# Finding the strain along [11-20] under uniaxial stress that gives Ga2In2Se3S (P3m1) the wanted density

To find out at which strain along [11-20] under uniaxial stress the density of Ga2In2Se3S (P3m1) equals 5.103 g/cm³ within 0.004 g/cm³, a series of PBE+D3(BJ) runs was made in the unnamed code. We only have calculations at -3, -2, -1 and 0 %, so those are the settings to choose from.

The search begins at 0 %, with a result of 5.073 g/cm³. The value so far is too low. Since stretching a crystal usually lowers its density, the next setting to try is −2 %, which gives 5.129 g/cm³. A straight line through the last two runs reaches the target at about −1.1 %. The nearest available setting is −1 %, which gives 5.101 g/cm³. It is within the tolerance, so the search is done after three runs.